Target: a mean nearest-neighbour distance of 2.328 Å for CoAs3 (Im-3), within 0.001 Å. Parameter: shear strain between [001] and [110]. Method: r2SCAN in VASP. Runs are limited to 0, +1.5, +3 and +4.5 %.

Run 1 at +4.5 % gives 2.314 Å.
Run 1 was made at an extreme setting. Its result falls short of the target, which leaves the settings on one side as the only candidates. +1.5 % follows and yields 2.324 Å.
The linear estimate is +0.3 %. The next run is therefore at 0 %, and it gives 2.329 Å.
The deviation from the target is within the tolerance, which ends the search.

All runs are summarised below in the order of execution.

| strain (%) | mean nearest-neighbour distance (Å) |
|---|---|
| 4.5 | 2.314 |
| 1.5 | 2.324 |
| 0 | 2.329 |